### Selecting from indium-doped crystals that contain sulfur by substitution energy

Task: among 11 indium-doped crystals that contain sulfur, identify one whose substitution energy is 4.157 eV to within 0.100 eV. The substitution energy is obtained with PBE+D3(BJ) calculations in VASP, one crystal at a time. Earlier calculations give the change in volume per atom of each candidate, listed below.

| candidate | crystal structure | defect | change in volume (%) |
|---|---|---|---|
| PtSnS4 | P3m1 | In-doped, cell of 36 atoms | −1.791 |
| HfSn3SeS7 | Pm | In-doped, cell of 24 atoms | −0.589 |
| SnS2 | CdI2 type | In-doped, cell of 27 atoms | −2.126 |
| VMoTeS3 | P3m1 | In-doped, cell of 24 atoms | 2.433 |
| ZrSn2Se5S | P3m1 | In-doped, cell of 36 atoms | −0.232 |
| MgAl2Se2S2 | R-3m | In-doped, −2.4% biaxial strain in the (0001) plane, cell of 28 atoms | 0.756 |
| TiNbSn2S8 | P3m1 | In-doped, cell of 36 atoms | −0.529 |
| TiSnSe2S2 | P3m1 | In-doped, cell of 24 atoms | −2.153 |
| TaWSe2S2 | P-6m2 | In-doped, cell of 24 atoms | 2.366 |
| TaMoSe2S2 | P-6m2 | In-doped, cell of 24 atoms | 3.910 |
| ZrNbMo2S8 | P3m1 | In-doped, cell of 36 atoms | 2.334 |

Earlier results suggest that, for indium-doped crystals that contain sulfur, a larger change in volume per atom usually comes with a higher substitution energy, so we choose accordingly.

Candidate 1 is In-doped ZrSn2Se5S, with a substitution energy of 0.476 eV. Below target, so the next candidate has a larger change in volume per atom. This is In-doped TaMoSe2S2, at 3.910 %, giving 4.128 eV. That matches the target within the tolerance, and the search is complete after two runs.